# Finding the pressure at which HfMoO5 (Pmn2_1) reaches a target volume per atom

Target: a volume per atom of 13.567 Å³ for HfMoO5 (Pmn2_1), with a tolerance of 0.020 Å³. We vary the pressure and calculate each case with PBEsol in VASP 6.6.1. The available runs are at 0, 2, 4 and 6 GPa only.

Run one, at 0 GPa: 14.069 Å³. So far the result is too high. The physics helps here: pressure lowers the volume per atom. Following that, we run 2 GPa and obtain 13.895 Å³.

The linear estimate from the last two runs is about 5.8 GPa. The nearest setting we can use is 6 GPa: 13.578 Å³. That is inside the tolerance. No further runs are needed.